Determination of the pressure at which TaSbCl8 (Cmmm) attains a given change in volume per atom

The question to be answered is at which pressure the change in volume per atom of TaSbCl8 (Cmmm) reaches -9.513 %, within 0.300 %. It is answered by calculations with PET-OMat-S+D3(BJ) in UPET 0.3.1. Calculations can be carried out at the following settings only: 0.5, 1, 1.5 and 2 GPa.

First, the calculation is carried out at 0.5 GPa. The result is -3.497 %. The first run was made at the extreme setting, and the value obtained is too high. Only settings on one side remain, so 1.5 GPa is taken next. It gives -8.018 %. Drawing a straight line through the two most recent results places the target at about 1.83 GPa. The calculation is carried out at 2 GPa, the setting closest to this, giving -9.666 %. The required value, -9.513 %, is reproduced within the tolerance, and the search is concluded.